We looked for the biaxial strain in the (100) plane at which Sr2HfRuO6 (C2/m) has an in-plane stress of 4.2 GPa, to within 0.4 GPa, using PBEsol in VASP. The possible settings were -1, -0.5, +0.5 and +1 %, and runs were restricted to these.

A first run was made at −1 % and gave −4.5 GPa.

Because more stretching needs more tensile stress and the last result was too low, the next setting followed directly: −0.5 %. Its run gave −2.2 GPa.

Drawing a straight line through the last two results put the target near +0.89 %. The closest setting we could use was +1 %. It gave 4.0 GPa.

It lay within the tolerance, and the search stopped there.